**Finding the biaxial strain in the (100) plane that gives Al4CoNi3 (Pmmm) the volume per atom we want**

At which biaxial strain in the (100) plane does Al4CoNi3 (Pmmm) reach a volume per atom of 11.70 Å³, within 0.02 Å³? We answer that by running r2SCAN calculations in VASP 6.6.1. We can only run it at -1, 0, +1 and +2 %, so those are the settings to pick from.

Our first run is at 0 %, and it comes out at 11.60 Å³.

So far the result is too low. The physics helps here: stretching a crystal usually gives it more volume. Following that, we pick +2 %, which comes out at 11.85 Å³.

From a straight line through the last two runs, the target should be around +0.8 %. We run at +1 %, the nearest available setting, and get 11.71 Å³.

This is close enough to 11.70 Å³, within the tolerance, so the search is done after three runs.